The pressure is varied until the density of TaNbO4 (Cmmm) lies within 0.03 g/cm³ of 7.79 g/cm³. The density is obtained with SevenNet-0 in SevenNet 0.13.0. Only the settings 0, 4, 8 and 12 GPa are available for calculation.

The search starts at 0 GPa, which gives 7.70 g/cm³. The search has so far given a value that is too low. We used the fact that pressure raises the density to choose the next setting. That setting is 8 GPa. The result is 7.97 g/cm³. A straight line through the last two runs reaches the target at about 2.7 GPa. The nearest available setting is 4 GPa, which gives 7.84 g/cm³. Between 0 GPa and 4 GPa there is no further setting to try. The results for these two settings enclose the target of 7.79 g/cm³. Neither is close enough to it. The best available choice is 4 GPa, which gives 7.84 g/cm³. A linear estimate puts the target at about 2.6 GPa.